**Finding the biaxial strain in the (010) plane at which Pb6SeS5 (C2/m) reaches a target strain normal to the plane**

The strain normal to the plane of Pb6SeS5 (C2/m) is to reach -0.618 %, within 0.100 %, by a suitable choice of biaxial strain in the (010) plane. Calculations with PBE in VASP find it. The available settings are limited to -1.5, -0.75, +0.75 and +1.5 %.

Run 1, at -0.75 %, gives 0.566 %. The value is too high. We know that a crystal that is stretched in a plane usually gets thinner across it, so +0.75 % is the setting to try, and it yields -0.551 %. This is within the tolerance, and the search stops here, after two runs.